The question was at which pressure the lattice parameter c of Nb3Sb2 (R-3m) comes to 21.39 Å, within 0.01 Å. We answered it with r2SCAN calculations in the unnamed code. No setting other than 0, 1, 2 and 4 GPa is accessible to the calculations.

The starting point was 0 GPa, which gave 21.67 Å. So far the result is too high. It is known that pressure usually shortens the lattice parameters. The search therefore moves to 2 GPa. There the value is 21.53 Å. From the last two runs, a linear estimate puts the target at about 4.0 GPa. The run at the nearest setting, 4 GPa, yielded 21.39 Å. This lies within the tolerance of the target value. No further runs are needed.